Problem: find the biaxial strain in the (0001) plane at which the density of Al4SbAs3 (R3m) reaches 3.932 g/cm³ within 0.010 g/cm³. The density is calculated with PET-OMAD-S in UPET 0.3.1. The set of permitted settings is restricted to -2, -1, 0, +1 and +2 %.

Run 1: at +1 %, result 3.817 g/cm³. It is known that stretching a crystal usually lowers its density. With the present value too low, the next run uses 0 % and gives 3.873 g/cm³. A straight line through the two most recent runs puts the target at roughly -1.1 %. The next run uses -1 %, the closest possible setting, and yields 3.930 g/cm³. With this result the target of 3.932 g/cm³ is reached within the tolerance, and the search stops.